The biaxial strain in the (001) plane required for a chosen strain normal to the plane in Mn5Pt2Re (P4/mmm)

Target: a strain normal to the plane of -1.36 % for Mn5Pt2Re (P4/mmm), give or take 0.20 %. The setting to find is the biaxial strain in the (001) plane. Calculations are done with PBE in VASP 6.6.1. The available settings are -3, -1.5, +1.5 and +3 %. There are no runs at any other setting.

The first calculation, at -3 %, yields 2.38 %. The value so far is too high. Since a crystal that is stretched in a plane usually gets thinner across it, the next setting to try is +1.5 %, on the side that this points to. It gives -0.91 %. That moved toward the target without reaching it. The next run, further on at +3 %, gives -1.48 %. That is close enough to -1.36 %, within the tolerance, so the search ends after three runs.